### Locating the biaxial strain in the (001) plane at which ZnS (zinc blende) attains a prescribed volume per atom

This section follows a search for the biaxial strain in the (001) plane that gives ZnS (zinc blende) a volume per atom of 19.43 Å³, within 0.02 Å³, the volume per atom being calculated with PBEsol in SIESTA 5.4.2. Runs are possible at no settings other than -3, -2, -1 and 0 %, so the question can be answered only to within the spacing of this set.

Starting at -3 %, one obtains 19.12 Å³.

It is known that stretching a crystal usually gives it more volume. With the current value too low, this fixes the side on which the search must continue, and the run with -2 % returned 19.29 Å³.

A linear estimate from the last two results places the target at about -1.2 %, so the next run is made at -1 %, the closest setting available, and gives 19.44 Å³.

The value is within the tolerance, so the search stops at this point.